Biaxial strain in the (110) plane that gives GaAs (zinc blende) the wanted mean nearest-neighbour distance

For GaAs (zinc blende), the mean nearest-neighbour distance depends on the biaxial strain in the (110) plane. This search finds the biaxial strain in the (110) plane that gives a mean nearest-neighbour distance of 2.4946 Å, within 0.0002 Å. The calculations are done with CHGNet 0.3.0 in the chgnet package. Only the settings -1, 0, +1 and +2 % are available for runs.

The first run is at +1 %. It gives 2.4939 Å. The value so far is too low. Since stretching a crystal usually moves its atoms apart, the next setting is taken from the side this points to. That setting is +2 %. It gives 2.4945 Å. This meets the tolerance. The workflow ends the search.